The aim is to find the pressure at which CsGaO2 (Fd-3m) has a lattice parameter a of 8.263 Å, to within 0.020 Å. The runs use PBEsol in VASP 6.6.1. We can only run the calculations at 0, 5, 10 and 15 GPa.

The first run, at 0 GPa, gives 8.401 Å.

So far the result is too high. We know that pressure usually shortens the lattice parameters, so the next run uses 5 GPa. It gives 8.259 Å.

This meets the target of 8.263 Å within the tolerance. The search is complete.

The runs, interpolated, would give exactly 8.263 Å at about 4.86 GPa.